For HfO2 (Pca2_1), we seek the share of Hf replaced by Zr at which the formation energy comes to -3.7642 eV/atom within 0.0040 eV/atom, using PBEsol calculations in SIESTA 5.4.2. Calculations are available only at 0, 25, 50, 75 and 100 %, so the answer must be chosen from these settings.

The search begins at 50 % with a value of -3.7394 eV/atom. The value is too high so far, and the direction of change is not yet known, so 25 % is tried next. The result is -3.7615 eV/atom. The result is within the tolerance, which ends the search after two runs.